This section looks for the strain along [010] under uniaxial stress that gives AlGa3Sb4 (Pmm2) a mean nearest-neighbour distance of 2.6433 Å, within 0.0005 Å. All runs use PBEsol in VASP 6.6.1. Calculations are available only at -0.75, 0, +0.75 and +1.5 %.

A first calculation at 0 % yields 2.6490 Å.

A result that is too high calls for a change of setting. The change is chosen because stretching a crystal usually moves its atoms apart. -0.75 % is taken next. It yields 2.6436 Å. This is within the tolerance. The search ends here.